Progress on finding the biaxial strain in the (111) plane that gives CaF2 (fluorite) the wanted minimum direct gap

The question for this part of the work was at what biaxial strain in the (111) plane the minimum direct gap of CaF2 (fluorite) comes to 13.15 eV, within 0.01 eV. We answered it with GLLB-SC calculations in GPAW 26.7.0. Structural relaxation had already been carried out with PBEsol before these values were calculated. Our runs are restricted to -1, 0, +1 and +2 %, which means any answer must come from among these points.

The search opened with a run at 0 %, which gave 13.29 eV.
Since the value was above the target and one run alone gave no indication of direction, we tried +2 % next and obtained 13.15 eV.
Since this is within the tolerance, the search was complete.